# Screening crystals of space group Cm that contain oxygen for a given density

The task is to pick out, from 11 crystals of space group Cm that contain oxygen, a crystal whose density is 9.30 g/cm³ within 0.10 g/cm³. Candidates are run one after another with PET-MAD-S 1.6+D3(BJ) in UPET 0.3.1. Before starting, the mean atomic mass of each crystal is available, as follows.

```
candidate  mean atomic mass (u)
TaNbO5                       51
CaNbVO6                      31
In2SiGeO7                    40
Cu5Ag3O4                     59
ZnCdO2                       52
W4Se5O3                      98
W3MoS2O6                     67
HfTi3O8                      38
AlGa3O6                      33
W3MoS6O2                     73
W3MoS4O4                     70
```

Within crystals of space group Cm that contain oxygen, earlier results suggest that a higher mean atomic mass mostly means a higher density. Candidates picked with that in mind.

The first crystal calculated is TaNbO5, giving 6.08 g/cm³.

Since the last result is too low, tried W4Se5O3 (a higher mean atomic mass, 98 u) and got 9.36 g/cm³.

This is the crystal sought (target 9.30 g/cm³). Search stopped after two runs.